Calculations at the r2SCAN level in VASP 6.6.1 are used here to find, one by one, which of 14 films that contain oxygen has an ionisation energy of 5.528 eV, within 0.200 eV.

Listed here is mean nearest-neighbour distance for the candidates, as found in earlier calculations.

| candidate | crystal structure | film | mean nearest-neighbour distance (Å) |
|---|---|---|---|
| HfWO4(100) | P4/nmm | 3.5 Å | 1.98 |
| MgCd3O4(010) | Amm2 | 12.9 Å | 2.06 |
| SnO2(100) | rutile | 4.8 Å | 2.01 |
| Ta2ZnO6(001) | P4_2/mnm | 18.3 Å | 1.93 |
| YAsO4(001) | I4_1/a | 5.6 Å | 1.80 |
| AgReO4(001) | I4_1/a | 5.8 Å | 1.86 |
| SiGeO4(001) | P2_1 | 7.0 Å | 1.62 |
| Bi2O3(100) | P2_1/c | 10.8 Å | 2.16 |
| SiO2(100) | P4_12_12 | 5.0 Å | 1.62 |
| GeO2(100) | rutile | 6.6 Å | 1.84 |
| TiO2(100) | rutile | 6.9 Å | 1.87 |
| Na3In2CoO6(010) | C2/m | 14.1 Å | 2.09 |
| LaCuSeO(100) | P4/nmm | 4.0 Å | 2.34 |
| SnSiO4(100) | Pmn2_1 | 7.4 Å | 1.82 |

For films that contain oxygen, earlier results indicate that ionisation energy mostly falls where mean nearest-neighbour distance is larger. The search uses this to pick candidates. A first calculation on LaCuSeO(100) yields 4.045 eV. The value lies below the target. A candidate with a smaller mean nearest-neighbour distance is needed. Bi2O3(100), at 2.16 Å, gives 4.663 eV. Joining the last two results by a straight line gives a mean nearest-neighbour distance of about 1.91 Å. Ta2ZnO6(001), with 1.93 Å, is nearest among those left and yields 7.521 eV. From the last two results, a straight line points to a mean nearest-neighbour distance of about 2.09 Å. Closest to that is Na3In2CoO6(010), with 2.09 Å, which gives 4.078 eV. Next, SnO2(100) is chosen, since its mean nearest-neighbour distance of 2.01 Å lies nearest to the 2.02 Å given by a straight line through the last two results. It gives 8.388 eV. From the last two results, a straight line points to a mean nearest-neighbour distance of about 2.06 Å. Closest to that is MgCd3O4(010), with 2.06 Å, which gives 5.584 eV. That matches 5.528 eV closely enough, so the search stops after six runs.